# A wanted electron affinity sought among sheets that contain bismuth

An electron affinity of 4.849 eV, to within 0.040 eV, is the aim of a search among 12 sheets that contain bismuth. Candidates are calculated one at a time with LDA in CP2K 2026.2.

The table below lists the mean nearest-neighbour distance of the candidates as known from earlier calculations.

| candidate | form | mean nearest-neighbour distance (Å) |
|---|---|---|
| SnBiSbTe4 | 2 layers | 3.0508 |
| BiSbBr2O2 | single layer | 2.5275 |
| MnBi2Te4 | 2 layers | 2.9479 |
| BiSbI6 | single layer | 3.0151 |
| BiSbTeSe2 | turned 180°, Se over Se | 2.8803 |
| YBiI6 | 2 layers | 2.9859 |
| Sn2BiSb3Te8 | 2 layers | 3.0266 |
| Bi3SbTe4Se2 | single layer | 2.9155 |
| Bi2Sb2Se5S | single layer | 2.8051 |
| BiI3 | single layer | 3.0610 |
| MnBiSbTe4 | single layer | 2.9212 |
| SnBi2Te4 | single layer | 3.0636 |

It is known from earlier results for sheets that contain bismuth that the electron affinity is mostly smaller when the mean nearest-neighbour distance is larger. The search is directed accordingly.

The search starts with MnBiSbTe4, giving 4.198 eV. The result falls short of the target, and a candidate with a smaller mean nearest-neighbour distance is therefore chosen, namely Bi2Sb2Se5S (2.8051 Å). It yields 5.059 eV. Linear estimation from the last two results gives a mean nearest-neighbour distance of about 2.8334 Å. The nearest remaining candidate, BiSbTeSe2 (2.8803 Å), is calculated and gives 4.843 eV. The crystal sought is thus found after three runs.